Target: a volume per atom of 35.44 Å³ for Cd3Hg2Te5 (R3m), give or take 0.06 Å³. The setting to find is the pressure. Calculations are done with r2SCAN in VASP 6.6.1. The available settings are 0, 0.5, 1 and 1.5 GPa. There are no runs at any other setting.

First run, at 1 GPa: 34.57 Å³.

The value so far is too low. Since pressure lowers the volume per atom, the next setting to try is 0 GPa, on the side that this points to. It gives 35.40 Å³. That meets the target of 35.44 Å³ within the tolerance, which ends the search.